## Looking through crystals of four elements for the right longitudinal speed of sound

Goal: find a crystal among 10 crystals of four elements with a longitudinal speed of sound of 3.53 km/s ± 0.09 km/s. Each candidate gets its own PBEsol run in GPAW. Here is the mean nearest-neighbour distance for each candidate, taken from earlier calculations.

```
candidate	structure	mean nearest-neighbour distance (Å)
Rb2KAlF6	Fm-3m	2.148
MgZnCd2O4	P3m1	2.038
ZnInAgTe3	Cm	2.661
BaHgAsF	P4/nmm	2.725
CdHg2Te2Se	P3m1	2.732
ZnCdHgSe3	Imm2	2.547
LiIn3P2Te2	P-4m2	2.612
Mg2SiGeO6	R3	1.859
PdPtSe2S2	P2_1/c	2.286
AlInTl2Se4	I-42m	2.667
```

The choice leans on earlier results for crystals of four elements, where a larger mean nearest-neighbour distance has mostly meant a lower longitudinal speed of sound.

Candidate 1 is BaHgAsF, with a longitudinal speed of sound of 3.08 km/s. That's too low, so next is a crystal with a smaller mean nearest-neighbour distance: ZnInAgTe3, at 2.661 Å. It gives 3.41 km/s. A linear estimate from the two most recent results suggests a mean nearest-neighbour distance of approximately 2.638 Å. The nearest remaining candidate is LiIn3P2Te2, with 2.612 Å, which yields 3.59 km/s. This result fits, so this crystal is the answer and the search ends.